Aim: find the share of Nb replaced by Ta at which ScNb3Re2 (Imm2) has a formation energy of −0.18 eV/atom, within 0.01 eV/atom. Method: PBE, run in VASP. The choice is restricted to 0, 33.3, 66.7 and 100 %.

A first run is made at 33.3 %. It gives −0.15 eV/atom. That is too high, and one run does not show which way to go. A second run at 66.7 % gives −0.17 eV/atom. This lies close enough to the target of −0.18 eV/atom, and the search stops after two runs.